The aim is a density of 5.742 g/cm³ (tolerance 0.010 g/cm³) for ZnCdTe2 (P-4m2), to be reached by varying the biaxial strain in the (110) plane. Calculations use bond-order in LAMMPS 22 Jul 2025. No setting other than -2.4, -1.2, 0, +1.2 and +2.4 % can be sampled.

At 0 %, the initial calculation yields 5.873 g/cm³. The value obtained so far is too high. It is known that stretching a crystal usually lowers its density, so the search moves to +2.4 % and obtains 5.737 g/cm³. After two runs, +2.4 % satisfies the target with a value of 5.737 g/cm³.